### Matching a required density among crystals of the WC type

Task: find which of 10 crystals of the WC type has a density of 8.3 g/cm³, within 0.5 g/cm³. Density is calculated one candidate at a time with AM05 in VASP 6.6.1.

Candidates and their mean atomic mass, known beforehand:

| candidate | mean atomic mass (u) |
|---|---|
| NbC | 52.46 |
| TiAl | 37.42 |
| GaN | 41.87 |
| PtRu | 148.07 |
| SiC | 20.05 |
| CoPd | 82.68 |
| TaC | 96.48 |
| NiPd | 82.56 |
| MoC | 53.98 |
| TaN | 97.48 |

The choice is guided by earlier results for crystals of the WC type: where the mean atomic mass is higher, the density is mostly higher as well.

First run: PtRu, giving 17.4 g/cm³.

The result is above target. Next is NiPd, with a lower mean atomic mass of 82.56 u, giving 10.8 g/cm³.

A straight line through the last two results puts the target at a mean atomic mass of about 57.75 u. Closest among those left is MoC (53.98 u), which gives 8.9 g/cm³.

A straight-line estimate gives a mean atomic mass of about 44.95 u. Of the remaining candidates, GaN at 41.87 u is nearest. Result: 7.0 g/cm³.

The last two results, joined by a straight line, point to a mean atomic mass of about 50.16 u. Next is NbC (52.46 u): 7.6 g/cm³.

Search closed without a match after five runs. The results so far and the search rule indicate that the wanted crystal should have a mean atomic mass between 52.46 u and 53.98 u. None of the untried candidates falls in that interval. Closest result: MoC, at 8.9 g/cm³.